Setting the Fermi velocity of Fe2NiPt (Cmmm) by varying the biaxial strain in the (010) plane

We search for the biaxial strain in the (010) plane at which the Fermi velocity of Fe2NiPt (Cmmm) equals 4.214 ×10⁵ m/s within 0.010 ×10⁵ m/s, using PBEsol in GPAW. Runs can only be done at -3, -2, -1 and 0 %. Nothing in between is available.

The search begins at 0 %, with a result of 4.246 ×10⁵ m/s. With the first run at an extreme setting giving too high a value, there was only one way to go, and −2 % was run next, giving 4.141 ×10⁵ m/s. Joining the last two results by a straight line gives about −0.6 % for the target. At −1 %, the nearest setting, the result is 4.220 ×10⁵ m/s. This lies within the tolerance, and the search ends.